This search goes through 9 films with (11-20) faces to find one with an electron affinity of 1.3 eV, within 0.1 eV. Candidates are calculated one by one with HSE06@PBE, using GPAW. The structures used here are not relaxed with the same method. They were relaxed earlier with PBE. The following table gives the band gap of the candidates, taken from earlier calculations.

```
candidate,crystal structure,film,band gap (eV)
Mg2SeS(11-20),P3m1,6.2 Å,3.89
SrPbTe2(11-20),R-3m,9.4 Å,2.14
GaAs(11-20),wurtzite,12.2 Å,1.55
Al2O3(11-20),R-3,7.3 Å,5.27
MgCd2Te3(11-20),P3m1,7.0 Å,2.40
Al2CO(11-20),P-6m2,5.2 Å,2.63
MgZnTe2(11-20),P3m1,8.9 Å,2.97
GaInAsP(11-20),R3m,10.4 Å,1.57
Y2O3(11-20),P-3m1,11.0 Å,4.23
```

Earlier results for films with (11-20) faces show that those with a larger band gap mostly have a smaller electron affinity. This rule guides the choice of the next candidate.

The first calculation is for SrPbTe2(11-20) and gives 2.8 eV. Too high. Following the rule of thumb, we pick Y2O3(11-20), with a larger band gap of 4.23 eV. The result is 1.3 eV. This crystal meets the target of 1.3 eV within the tolerance. The search ends here, after two runs.